## Which biaxial strain in the (100) plane sets the density of Cd3Br4Cl2 (P-1) to a given value

Question: at what biaxial strain in the (100) plane does the density of Cd3Br4Cl2 (P-1) reach 5.171 g/cm³, within 0.010 g/cm³? I answered this with LDA calculations in CP2K. The setting can only take the values -3.6, -2.4, -1.2 and 0 %.

Starting at 0 % gives 5.106 g/cm³. The last value is too low, and stretching a crystal usually lowers its density. The next setting is therefore −1.2 %, with a result of 5.170 g/cm³. That is close enough to 5.171 g/cm³ to be within the tolerance, so no further runs are needed.